For GaInAsP (R3m) we set out to find the biaxial strain in the (0001) plane at which its volume per atom reaches 25.51 Å³, within 0.04 Å³, by calculation with PET-OMat-S in UPET. The calculations could only be carried out at -1, -0.5, 0, +0.5 and +1 %, so the answer has to be read from these settings.

We began at 0 % and obtained 25.13 Å³. The value obtained so far was too low, and since stretching a crystal usually gives it more volume, the search moved to +0.5 %, which gave 25.32 Å³.

A straight line through the last two runs reaches the target at about +1.00 %. The nearest available setting is +1 %, and the run there gave 25.52 Å³. The result matches the target of 25.51 Å³ within the tolerance, and with three runs made the search was finished.